Which of 10 crystals that contain lanthanum has a formation energy of −1.774 eV/atom, within 0.100 eV/atom? To answer this, we calculated the formation energy of the candidates one at a time, with PBE in Quantum ESPRESSO 7.5.

Previous calculations provide the volume per atom for all candidates, which are summarised in the table that follows.

| candidate | volume per atom (Å³) |
|---|---|
| LaTaO4 (Cmmm) | 14.974 |
| LaLuSO2 (P3m1) | 21.748 |
| La2Sn (P6_3/mmc) | 32.303 |
| LaScTa2O8 (P2) | 13.118 |
| Ba2LaTi3O8 (P4/mmm) | 13.578 |
| LaFeAsO (P4/nmm) | 17.474 |
| LaScCu2O4 (C2/m) | 15.640 |
| LaSiGe (I-4m2) | 23.101 |
| LaYS3 (P3m1) | 25.192 |
| LaZn2GaAs (P4/nmm) | 20.537 |

Since earlier work on crystals that contain lanthanum found that a larger volume per atom usually accompanies a higher formation energy, the candidates were chosen with this in mind.

Our starting point was LaSiGe, for which the calculation gave −0.660 eV/atom.

That was higher than wanted, so the search continued with LaFeAsO, which has a smaller volume per atom at 17.474 Å³. Its result was −1.783 eV/atom.

This is the crystal that was sought, so the search ended here after two runs.